Among 11 crystals that contain antimony, one with a longitudinal speed of sound of 3.878 km/s is sought. The tolerance is 0.070 km/s. Calculations use PBE in Quantum ESPRESSO and cover one candidate per run. The following table gives the mean nearest-neighbour distance of the candidates. These values come from earlier calculations.

```json
[
  {"candidate": "Li2TaSbO6", "structure": "R-3", "mean nearest-neighbour distance (Å)": 1.98},
  {"candidate": "InSb", "structure": "wurtzite", "mean nearest-neighbour distance (Å)": 2.87},
  {"candidate": "Sr4Sb2O", "structure": "I4/mmm", "mean nearest-neighbour distance (Å)": 2.87},
  {"candidate": "InAlSb2", "structure": "P-4m2", "mean nearest-neighbour distance (Å)": 2.75},
  {"candidate": "ScSb", "structure": "rock salt", "mean nearest-neighbour distance (Å)": 2.94},
  {"candidate": "In3SbP2", "structure": "I-4m2", "mean nearest-neighbour distance (Å)": 2.65},
  {"candidate": "GaSb", "structure": "wurtzite", "mean nearest-neighbour distance (Å)": 2.69},
  {"candidate": "VFeSb", "structure": "half-Heusler", "mean nearest-neighbour distance (Å)": 2.51},
  {"candidate": "Zr4Co4BiSb3", "structure": "P-43m", "mean nearest-neighbour distance (Å)": 2.64},
  {"candidate": "Al4SbAs2P", "structure": "Cm", "mean nearest-neighbour distance (Å)": 2.46},
  {"candidate": "AlSb", "structure": "wurtzite", "mean nearest-neighbour distance (Å)": 2.69}
]
```

The choice of candidates relies on earlier results for crystals that contain antimony. There, the longitudinal speed of sound mostly falls as the mean nearest-neighbour distance rises. Those with a larger mean nearest-neighbour distance mostly have a lower longitudinal speed of sound.

The search starts with InSb. The calculated longitudinal speed of sound is 3.354 km/s. The value lies below the target. So the next candidate should have a smaller mean nearest-neighbour distance. GaSb is chosen, at 2.69 Å. Its result is 3.918 km/s. This crystal is the one sought. The search ends after two runs.